This page tracks a search through 15 crystals that contain scandium for an effective electron mass of 2.254 mₑ within 0.080 mₑ, with each candidate calculated separately in VASP at the mBJ level. The geometries were taken from an earlier relaxation with PBE.

Earlier calculations already give the band gap of each candidate, as listed in the table below.

| candidate | band gap (eV) |
|---|---|
| LaYSc2O6 (P-3m1) | 4.53 |
| LuScSi2O7 (C2) | 5.96 |
| YScF6 (P-3m1) | 6.53 |
| YSc2GaN4 (P4/mmm) | 1.26 |
| ScAlBi2O6 (P4/mmm) | 1.58 |
| Sc2TaNbO8 (Cmmm) | 3.10 |
| ScAl4GaIn2N8 (Cm) | 2.88 |
| ScAlGa6In4N12 (Cm) | 1.63 |
| ScIn3O6 (R3) | 3.80 |
| Sc2Al2GaN5 (C2/m) | 2.01 |
| ScGaCu2O4 (P-3m1) | 1.23 |
| YSc2Al2N5 (C2/m) | 1.57 |
| ScAl2InN4 (Pm) | 3.10 |
| ScAuF4 (R-3m) | 2.40 |
| Sc5AlN6 (R3) | 1.80 |

Earlier results for crystals that contain scandium show that those with a larger band gap mostly have a larger effective electron mass, and this guides which candidate to try next.

Starting with Sc5AlN6, the effective electron mass is 0.641 mₑ. Below target. The next choice is ScIn3O6, with a larger band gap of 3.80 eV. Its result is 0.370 mₑ. Contrary to the rule of thumb, ScIn3O6 takes us further from the target, which shows that the band gap alone does not decide the outcome. We carry on from here. Because the result is too low, we choose YScF6 next, whose band gap of 6.53 eV is larger. Its value is 2.232 mₑ. This crystal therefore fulfils the search, which ends after three runs.